## Adjustment of the volume per atom of Mo (bcc) by share of Mo replaced by W

The aim is to determine the share of Mo replaced by W for which Mo (bcc) attains a volume per atom of 15.83 Å³, within a tolerance of 0.01 Å³. The calculations are carried out in VASP 6.6.1 with r2SCAN. Calculations are available only at the following settings: 0, 25, 50, 75 and 100 %.

A first calculation at 0 % returns 15.70 Å³. At the extreme setting used first, the value was too low. This leaves only the settings on one side to be tried. The run at 25 % gives 15.77 Å³.

Linear estimation from the two latest results suggests a setting of about 46 %. The nearest one available, 50 %, returns 15.83 Å³. This is close enough to the target of 15.83 Å³ to satisfy the tolerance. The search therefore ends, having required three runs.